Out of 14 films with (001) faces, which has a work function of 4.611 eV, within 0.020 eV? I computed candidates one after another with PBEsol in GPAW.

Earlier calculations give the mean nearest-neighbour distance of each candidate:

| candidate | crystal structure | film | mean nearest-neighbour distance (Å) |
|---|---|---|---|
| NiCu6(001) | – | 8 Å, Cu at the surface | 2.469 |
| LuYAs2(001) | – | 12 Å, Lu at the surface | 2.805 |
| WGe2(001) | I4/mmm | 8.2 Å | 2.667 |
| RhGe(001) | P2_13 | 9.7 Å | 2.481 |
| RhAs2(001) | P2_1/c | 8.4 Å | 2.378 |
| WSiGe(001) | Cmcm | 11.5 Å | 2.561 |
| ZnAl2(001) | Immm | 4.2 Å | 2.776 |
| Ta(001) | Pm-3n | 3.3 Å | 2.540 |
| SnSb(001) | – | 9 Å, Sn at the surface | 2.972 |
| WMo2Si6(001) | C222 | 13.2 Å | 2.508 |
| Ag4Au3Sn8(001) | – | 10 Å, Ag at the surface | 2.738 |
| AlPt(001) | P2_13 | 9.7 Å | 2.543 |
| AlAs(001) | rock salt | 7.9 Å | 2.577 |
| RhRu2(001) | Cmcm | 6.4 Å | 2.582 |

The choice uses a trend from earlier results for films with (001) faces: where the mean nearest-neighbour distance is larger, the work function is mostly smaller. WSiGe(001) goes first and gives a work function of 4.434 eV. As the value fell short of the target, NiCu6(001), whose mean nearest-neighbour distance is smaller at 2.469 Å, was calculated next and gave 4.653 eV. A linear estimate from the last two points gives a mean nearest-neighbour distance of about 2.487 Å. RhGe(001) (2.481 Å) is nearest and gives 4.571 eV. Short answer: no hit. If the results so far and the search rule hold, the wanted crystal should have its mean nearest-neighbour distance between 2.469 Å and 2.481 Å, and the untried candidates all lie outside that range. Closest result: RhGe(001) with 4.571 eV.